## Selecting from films that contain nickel by maximum atomic spin moment

The target is a maximum atomic spin moment of 1.797 μB, with a tolerance of 0.100 μB, among 14 films that contain nickel. Each candidate is calculated in turn with PBEsol in GPAW.

From earlier calculations, the candidates have the following values of the density of states near the Fermi level.

| candidate | crystal structure | film | DOS within 0.2 eV of the Fermi level (states/eV per atom) |
|---|---|---|---|
| CoNiCu(010) | Imm2 | 3.5 Å | 1.272 |
| Fe5Ni2(100) | C2/m | 4.1 Å | 1.201 |
| CoNi3B2(110) | Fmm2 | 3.6 Å | 0.908 |
| Co2NiCu2(001) | Immm | 12.4 Å | 1.219 |
| MnNiTe2(11-20) | R-3m | 7.6 Å | 0.702 |
| FeNi3(100) | Pmmn | 4.0 Å | 1.258 |
| Mn2CoNi(110) | P4/mmm | 6.1 Å | 1.166 |
| Mg3Ni2O5(001) | – | 10 Å, Ni at the surface | 0.262 |
| Fe4Ni(110) | I4/m | 8.9 Å | 1.173 |
| Ni3Pd(110) | Pmmm | 6.2 Å | 1.780 |
| NiCu(110) | P4/nmm | 3.5 Å | 1.391 |
| FeNi2Pd(100) | I4/mmm | 3.6 Å | 1.184 |
| MnNi2Sn(110) | Heusler | 4.2 Å | 0.790 |
| Co4NiPt2(100) | C2/m | 12.7 Å | 1.217 |

Earlier results for films that contain nickel show that those with a higher density of states near the Fermi level mostly have a smaller maximum atomic spin moment. This guides the choice of candidates.

The search begins with Fe4Ni(110), which gives 2.864 μB. Too high. The search turns to NiCu(110), whose density of states near the Fermi level of 1.391 states/eV per atom is higher, and finds 0.595 μB. The last two results, joined by a straight line, point to a density of states near the Fermi level near 1.276 states/eV per atom. Next is CoNiCu(010), whose density of states near the Fermi level of 1.272 states/eV per atom is the closest remaining. The result is 1.793 μB. This is the crystal that was looked for, so the search ends here.